A longitudinal speed of sound of 6.320 km/s, within 0.100 km/s, is to be found among 9 crystals that contain oxygen. Calculations with PBEsol in VASP 6.6.1 are carried out for one candidate at a time.

Values of the mean atomic mass, known beforehand for every candidate, are collected in the following table.

| candidate | structure | mean atomic mass (u) |
|---|---|---|
| GaInCu2O4 | R-3m | 46.95 |
| Rb2HgO2 | I4/mmm | 80.70 |
| MgSiO3 | Cm | 20.08 |
| TiSiPb2O6 | Fm-3m | 58.63 |
| ZrSiO | P4/nmm | 45.10 |
| CdGeO3 | R-3c | 46.61 |
| TiSiO4 | Pmmm | 23.32 |
| Al2GaInO6 | R3 | 33.45 |
| BaSrO2 | P-6m2 | 64.24 |

Among crystals that contain oxygen, earlier results indicate that the longitudinal speed of sound is mostly lower where the mean atomic mass is higher. The candidates are selected with this in mind. The search begins with ZrSiO, and its longitudinal speed of sound is found to be 7.772 km/s. The value is too high. The next candidate is therefore TiSiPb2O6, whose mean atomic mass is higher, at 58.63 u, and for which 6.330 km/s is obtained. This crystal is therefore the one that was sought, and the search ends.